**Which biaxial strain in the (001) plane gives Si4GeC3 (P-43m) the wanted mean nearest-neighbour distance**

To find the biaxial strain in the (001) plane at which the mean nearest-neighbour distance of Si4GeC3 (P-43m) is 2.0003 Å, within 0.0010 Å, I ran a series of calculations with PBEsol in the unnamed code. The settings open to us are -1.6, -0.8, 0, +0.8 and +1.6 %, and no other values can be run.

I started at +0.8 % and got 1.9953 Å. Since the value was too low and stretching a crystal usually moves its atoms apart, the sensible next step was +1.6 %. It gave 2.0007 Å. Since this lies within the tolerance, the search was complete after two runs. Interpolating between the runs, exactly 2.0003 Å would be reached at about +1.541 %.